Which of 11 crystals of space group P6_3/m has a Young's modulus of 302.1 GPa, within 3.0 GPa, is determined with PET-OMat-S in UPET, the Young's modulus being calculated for one candidate at a time. The table below lists the formation energy of the candidates as known from earlier calculations.

```
candidate  formation energy (eV/atom)
Si3Sb4                          0.385
Si3N4                          −1.161
Si3P4                           0.067
Ge3Sb4                          0.251
Sn3P4                           0.234
Sn3As4                          0.143
TlFe3Se3                       −0.300
Si3As4                          0.209
Sr3GaN3                        −0.682
TlFe3S3                        −0.367
Sr3AlN3                        −0.848
```

Earlier results for crystals of space group P6_3/m indicate that a higher formation energy mostly comes with a lower Young's modulus, and the candidates are chosen with this in mind.

A Young's modulus of 25.8 GPa is obtained for the first candidate, Si3Sb4. The value lies below the target. The next candidate, Si3N4, has a lower formation energy (−1.161 eV/atom) and yields 302.0 GPa. This crystal is therefore the one sought, and the search is ended.